Task: among 12 crystals of space group Cmcm that contain oxygen, identify one whose formation energy is -2.620 eV/atom to within 0.100 eV/atom. The formation energy is obtained with PBEsol calculations in SIESTA 5.4.2, one crystal at a time. The following table lists the volume per atom for each candidate, taken from earlier calculations.

| candidate | volume per atom (Å³) |
|---|---|
| MgMoO3 | 9.9 |
| CaMoO3 | 11.1 |
| CdSn2O5 | 14.5 |
| AgAuO2 | 14.5 |
| Al2SnO5 | 11.3 |
| LiTaO3 | 14.0 |
| CsCuO | 24.9 |
| SrO2 | 17.0 |
| MgHf2O5 | 13.2 |
| MgTi2O5 | 11.4 |
| KAuO2 | 19.2 |
| MgZr2O5 | 13.5 |

We are guided by earlier results for crystals of space group Cmcm that contain oxygen: where the volume per atom is larger, the formation energy is mostly higher as well.

1. Starting with MgZr2O5, the calculated formation energy is -3.367 eV/atom.
2. The value is too low. Moving to a larger volume per atom, CdSn2O5 (14.5 Å³) gives -1.568 eV/atom.
3. A linear estimate from the last two results gives a volume per atom of roughly 13.9 Å³. The closest remaining candidate is LiTaO3, at 14.0 Å³, which gives -2.639 eV/atom.

That matches the target within the tolerance, and the search is complete after three runs.